The aim is to find, among 10 films that contain carbon, a crystal whose electron affinity is 0.80 eV to within 0.09 eV. Candidates are calculated one after another using PBEsol in VASP 6.6.1. Earlier calculations provide the band gap for every candidate, as given in the following table.

```
candidate             crystal structure                    film  band gap (eV)
Ag2CO3(001)                      P2_1/m                   4.9 Å           1.49
Si3GeC2(100)                       Imm2                   6.2 Å           0.39
Zn5Si5Te2C5S3(11-20)                  –  8 Å, Te at the surface           0.62
Si5C(100)                          Imm2                   3.5 Å           0.84
SiGe5C2(11-20)                     P3m1                   3.6 Å           0.42
Rb2CO3(10-11)                  P6_3/mcm                   4.1 Å           2.79
BPC2(110)                        P222_1                   8.6 Å           0.33
RbAsC2N2(100)                         –  9 Å, As at the surface           2.30
Al2CO(11-20)                        R3m                   6.5 Å           0.31
Si2Ge2SnC(100)                     Imm2                   3.6 Å           0.79
```

Previous calculations on films that contain carbon show that a smaller electron affinity is mostly found together with a larger band gap. The next candidate is chosen with this in mind.

For the first candidate, Zn5Si5Te2C5S3(11-20), the electron affinity comes out as 3.91 eV.

The result is too high, so a crystal with a larger band gap is taken next: Rb2CO3(10-11), with a band gap of 2.79 eV. It gives 0.75 eV.

Since the value is sufficiently close to the target of 0.80 eV, this is the crystal that was being looked for. The search required two runs.